To find the pressure at which Co3Ru2Si10 (R-3m) has a mean nearest-neighbour distance of 2.3145 Å (within 0.0020 Å), I ran r2SCAN calculations in VASP. We can run the calculations at 0, 2.5, 5, 7.5 and 10 GPa and at no other setting.

A first calculation at 5 GPa returns 2.3069 Å. So far the value is too low. The next setting follows from the fact that pressure usually brings the atoms closer together, which points to 2.5 GPa. Its result is 2.3158 Å.

This is close enough to 2.3145 Å, and the search ends after two runs. Between the calculated points, 2.3145 Å would be hit at about 2.87 GPa.